For Ba2CrHgS4 (P4/mmm), the biaxial strain in the (001) plane is sought at which the maximum atomic spin moment equals 3.07 μB to within 0.01 μB. The calculations use PBEsol in VASP. Runs may be made at -3, -1.5, 0, +1.5 and +3 %. No other settings are possible.

The initial run at +3 % gives a value of 3.33 μB. Since the first run was made at an extreme setting and returned a value that was too high, the search can continue in one direction only. The next run used 0 % and gave 3.21 μB.

A linear estimate through the two latest runs gives about -3.5 %. The run at the nearest setting, -3 %, yields 3.07 μB. The run at -3 % gives 3.07 μB, which meets the target. Three runs were needed in total.